Search over the strain along [001] under uniaxial stress for B2AsN (P-4m2), target volume per atom 9.503 Å³, tolerance 0.007 Å³. Method GFN1-xTB, program tblite 0.8.0. The calculations can be done at -1.6, -0.8, 0, +0.8 and +1.6 % and at no other settings.

Starting at -1.6 %, the result is 9.488 Å³. Current value: too low. Since stretching a crystal usually gives it more volume, the next setting is -0.8 %. Result: 9.525 Å³. Between -1.6 % and -0.8 % there is no further setting, and the target 9.503 Å³ lies between their results without either being within tolerance. Nearest result: 9.488 Å³, from -1.6 %. Estimated crossing by straight line: about -1.28 %.